**Selection by mean nearest-neighbour distance among crystals of the ReO3 type**

PBE calculations in GPAW 26.7.0, one candidate at a time, seek a mean nearest-neighbour distance of 2.33 Å (within 0.02 Å) among 9 crystals of the ReO3 type. Already known for all candidates is the mean atomic mass:

```
candidate	mean atomic mass (u)
MoSe3	83.22
InF3	42.95
CoF3	28.98
YH3	22.98
AlF3	20.99
MoO3	35.99
WO3	57.96
WS3	70.00
MoS3	48.03
```

The choice is guided by earlier results for crystals of the ReO3 type: where the mean atomic mass is higher, the mean nearest-neighbour distance is mostly larger as well.

WO3 comes first and gives 1.91 Å.

Since the value is too low, the search moves to a higher mean atomic mass: MoSe3 (83.22 u), giving 2.47 Å.

The last two results, joined by a straight line, reach the target at a mean atomic mass of about 76.91 u. Of the remaining crystals, WS3 with 70.00 u is closest. It gives 2.34 Å.

With the result inside the tolerance of the target, this crystal is the one sought. The search took three runs.